Which thickness of a film with (001) faces gives MgSiO3 (C2/m) an electron affinity of 3.241 eV? We accept results within 0.010 eV. The calculations use GPAW with PBEsol. We can only run the calculation at 5.5, 11, 16.5 and 22.1 Å. No other settings are available.

The first setting is 16.5 Å. It gives 3.266 eV. This is too high. One run does not show which way to go, so we try 11 Å. It gives 3.401 eV.

The last step went the wrong way. So we go to the other side, to 22.1 Å. It gives 3.241 eV. The result lies within the tolerance of the target value. We stop.